**Matching a wanted density among crystals of space group P4/mmm**

This search runs through 10 crystals of space group P4/mmm, one PBE calculation in the unnamed plane-wave code at a time, until a density of 11.521 g/cm³, within 0.300 g/cm³, turns up. For each candidate, the table lists the mean atomic mass, which is known beforehand.

<table>
<tr><th>candidate</th><th>mean atomic mass (u)</th></tr>
<tr><td>Ca2ScTaO6</td><td>40.2</td></tr>
<tr><td>MnCo2Ni2Pt2Ru</td><td>97.7</td></tr>
<tr><td>CuAu</td><td>130.3</td></tr>
<tr><td>CaMgZr2P4</td><td>46.3</td></tr>
<tr><td>FePd3</td><td>93.8</td></tr>
<tr><td>Fe7Co4Pt3</td><td>86.6</td></tr>
<tr><td>YCd4BiO4</td><td>81.2</td></tr>
<tr><td>MnAl2Ni</td><td>41.9</td></tr>
<tr><td>BaSr5GaBiO2</td><td>88.6</td></tr>
<tr><td>KLaV2O6</td><td>37.6</td></tr>
</table>

In earlier results for crystals of space group P4/mmm, candidates whose mean atomic mass is higher mostly have a density that is higher. This guides which one the search tries.

1. The first candidate is YCd4BiO4, and its density comes out at 7.087 g/cm³.
2. The result falls short. The next candidate, CuAu, has a higher mean atomic mass of 130.3 u and yields 14.417 g/cm³.
3. That is too high, so we pick a crystal with a lower mean atomic mass: MnCo2Ni2Pt2Ru, with 97.7 u. It gives 12.596 g/cm³.
4. A linear estimate places the target at a mean atomic mass of about 78.5 u. The candidate nearest to that is Fe7Co4Pt3, at 86.6 u, and it gives 11.395 g/cm³.

This crystal fits the target, and the search finishes after four runs.